# A crystal with the target shortest interatomic distance among crystals that contain lanthanum

I looked for a crystal among 12 crystals that contain lanthanum whose shortest interatomic distance is 2.440 Å, allowing 0.040 Å either way, using PBEsol in the unnamed code on one candidate at a time.

Below are the candidates with their known mean atomic mass.

```
candidate           mean atomic mass (u)
LaMoN3 (R3c)                       55.38
Ba2LaNbO6 (C2/m)                   60.25
LaWN3 (R-3c)                       72.95
LaTeCl (P4/nmm)                   100.65
LaMnO3 (R-3c)                      48.37
NaLaO2 (R-3m)                      48.47
LaWN3 (R3c)                        72.95
La3Tl (Cu3Au type)                155.28
LaN (zinc blende)                  76.46
LaMnO3 (C2/c)                      48.37
LaNbN3 (R3c)                       54.77
La2WN4 (I4/mmm)                    73.96
```

In earlier results for crystals that contain lanthanum, the mean atomic mass and the shortest interatomic distance mostly rise together, with a higher mean atomic mass usually meaning a larger shortest interatomic distance. This guides my choice.

For LaWN3 (R-3c), the first candidate, I get 2.003 Å. The value falls short, so the next candidate is LaTeCl, with the higher mean atomic mass of 100.65 u. I get 2.980 Å. The last two results define a straight line that reaches the target at a mean atomic mass of about 85.34 u. Of the candidates not yet calculated, LaN (76.46 u) is closest, and its result is 2.402 Å. This crystal meets the target within the tolerance, and I stopped after three runs.